Among 10 crystals that contain sodium, we look for one whose minimum direct gap equals 3.36 eV within 0.10 eV. The unnamed code calculates the minimum direct gap at the r2SCAN level for one candidate at a time. Earlier calculations give the mean nearest-neighbour distance of each candidate, as listed below.

| candidate | structure | mean nearest-neighbour distance (Å) |
|---|---|---|
| NaLaHf2O6 | Fm-3m | 2.2143 |
| NaLaSn2O6 | Fm-3m | 2.1804 |
| K2Na3Br5 | I4/mmm | 2.9852 |
| NaScZn4As4 | P2/m | 2.5475 |
| NaLiCu2S2 | Immm | 2.2806 |
| BaNa2SiTe4 | I-42m | 2.7888 |
| K2Na2H4SeS3 | Cm | 1.8647 |
| Ba2NaTa3O10 | P4/mmm | 2.1008 |
| Na2SO4 | Fddd | 1.7239 |
| NaTaO3 | R3c | 2.0276 |

Earlier results show a trend within crystals that contain sodium. A larger mean nearest-neighbour distance mostly comes with a smaller minimum direct gap, which points to the next candidate.

The search begins with NaLiCu2S2. Its minimum direct gap comes out at 2.11 eV. That is too low, so the next candidate has a smaller mean nearest-neighbour distance: NaTaO3, at 2.0276 Å. It gives 3.41 eV. That result matches the target within the tolerance, and this crystal is the one the search looks for.